## Which pressure gives Ca3WO6 (R-3) the lattice parameter a I wanted

I searched for the pressure at which the lattice parameter a of Ca3WO6 (R-3) comes to 9.25 Å, with a tolerance of 0.02 Å, running SevenNet-l3i5 in SevenNet 0.13.0. My runs are limited to 0, 4, 8 and 16 GPa, with nothing in between.

At 0 GPa the first calculation gives 9.48 Å. At this point the value is too high. Since pressure usually shortens the lattice parameters, I moved to 8 GPa, which gave 9.30 Å. That moves toward the target but falls short, so I pushed on to 16 GPa. The result is 9.18 Å. Between the neighbouring settings 8 GPa and 16 GPa, the result crosses 9.25 Å, yet both miss the tolerance. The best I have is 8 GPa, at 9.30 Å. If you draw a straight line between the two, it reaches 9.25 Å at about 11.3 GPa.

Here are all the runs I just described, in the order I made them:

```
pressure (GPa)	a (Å)
0	9.48
8	9.30
16	9.18
```